Search over biaxial strain in the (11-20) plane for Cd5HgTe3S3 (P3m1). Target volume per atom: 29.431 Å³ within 0.050 Å³. Each run is a Stillinger-Weber calculation in LAMMPS 22 Jul 2025. Calculations can be done for -1, 0, +1 and +2 % and for no other settings.

Run 1, at 0 %: 29.128 Å³. The result is too low. From physics, stretching a crystal usually gives it more volume. That points to +2 % as the next setting. +2 % gives 29.798 Å³. By a straight line through the last two results, the target lies near +0.9 %. +1 % is the closest setting available. It yields 29.462 Å³. The target was 29.431 Å³. This result is within the tolerance. No further runs are needed.